Search over biaxial strain in the (0001) plane for a target volume per atom of GaN (wurtzite)

At which biaxial strain in the (0001) plane does the volume per atom of GaN (wurtzite) come to 11.00 Å³, within 0.03 Å³? Runs with PBEsol in VASP were made to find out. No runs were possible between or beyond the listed settings, which were -3, -2, -1 and 0 %.

At −1 %, the first run gave 11.19 Å³. Because stretching a crystal usually gives it more volume and the value so far was too high, the setting −3 % was tried next. It gave 10.84 Å³. A linear estimate from the last two runs put the target at about −2.1 %. The run was made at −2 %, the nearest available, and gave 11.02 Å³. The result fell within the tolerance, and no further runs were needed.